Exercise: which of 10 crystals of two elements has a density of states near the Fermi level of 0.9 states/eV per atom, within 0.1 states/eV per atom? The density of states near the Fermi level is calculated with revPBE in FLEUR MaX-R8.1, one candidate at a time. The geometries come from an earlier relaxation with another method, r2SCAN. The candidates, with their known mean atomic mass:

```
candidate           mean atomic mass (u)
AgPt3 (Cu3Au type)                173.28
LaGa2 (P6/mmm)                     92.79
MoB2 (P6_3/mmc)                    39.19
ZrSi (Cmmm)                        59.65
AlNi (CsCl type)                   42.84
Nb3In (Pm-3n)                      98.38
Nb3Mo4 (C2/m)                      94.65
Ta3Mo4 (C2/m)                     132.38
AlPd (CsCl type)                   66.70
NbAs (P6_3/mmc)                    83.91
```

Earlier results for crystals of two elements show mean atomic mass and density of states near the Fermi level mostly rising together: a higher mean atomic mass, a higher density of states near the Fermi level. The next candidate is chosen accordingly.

The search begins with LaGa2, giving 0.5 states/eV per atom. This is too low, so a crystal with a higher mean atomic mass comes next: Ta3Mo4, with a mean atomic mass of 132.38 u. It gives 0.5 states/eV per atom. Too low, so the next pick has a higher mean atomic mass: AgPt3, 173.28 u, giving 0.9 states/eV per atom. So AgPt3 is the crystal sought: 0.9 states/eV per atom, found after three runs.